The task is to find which of 13 crystals that contain aluminium has a maximum zone-centre phonon frequency without LO shift of 724.33 cm⁻¹, within 20.00 cm⁻¹. The maximum zone-centre phonon frequency without LO shift is calculated for one candidate at a time with MACE-MPA-0 in MACE 0.3.16.

The volume per atom of each candidate is known from earlier calculations and is listed below.

| candidate | structure | volume per atom (Å³) |
|---|---|---|
| YAl2N3 | Cmcm | 11.058 |
| Al2SiSnO6 | R3 | 10.209 |
| Hf3Ti3Al2Au | Amm2 | 18.744 |
| Al5Ga2BN8 | P3m1 | 10.371 |
| AlFeCo2 | P4/mmm | 11.740 |
| AlGaInSb3 | Cm | 31.759 |
| AlIrBi2O6 | P4/mmm | 11.827 |
| NbAlPb2O6 | Amm2 | 12.999 |
| La3Ti2AlO9 | P4/mmm | 11.969 |
| Al6CoAg | P-6m2 | 15.862 |
| Al4Cu2W3 | C222 | 14.500 |
| AlGa2Bi3 | I-4m2 | 32.731 |
| KHf2AlO6 | Fm-3m | 14.063 |

Previous results for crystals that contain aluminium point to an opposing tendency, namely that a larger volume per atom mostly accompanies a lower maximum zone-centre phonon frequency without LO shift. This informs the choice. The first calculation, for AlGa2Bi3, yielded 252.30 cm⁻¹. Too low. Following the rule of thumb, Hf3Ti3Al2Au was chosen next for its smaller volume per atom of 18.744 Å³, and it gave 283.72 cm⁻¹. As the value is too low, the search moved to a smaller volume per atom, choosing Al2SiSnO6 (10.209 Å³). The calculation gave 758.24 cm⁻¹. Drawing a straight line through the previous two results pointed to a volume per atom of about 10.819 Å³. Among those left, YAl2N3 (11.058 Å³) was closest. Its result was 726.11 cm⁻¹. The result matches the target of 724.33 cm⁻¹, so this is the crystal that was looked for. The search took four runs.